For CsNiCl3 (P6_3/mmc), the aim is a mean nearest-neighbour distance of 2.6252 Å, within 0.0004 Å, and the strain along [0001] under uniaxial stress needed for it is sought through calculations with PBEsol+U in VASP 6.6.1. Runs could be performed at -1.2, 0, +1.2 and +2.4 % and at no other settings.

To begin with, a run at 0 % gives 2.6190 Å.

The value so far was too low. Since stretching a crystal usually moves its atoms apart, the next run moved to +1.2 %, which gave 2.6219 Å.

The last two runs, joined by a straight line, point to about +2.6 %. The closest available setting, +2.4 %, gives 2.6251 Å.

Since this is within the tolerance of the target value, the search was complete after three runs.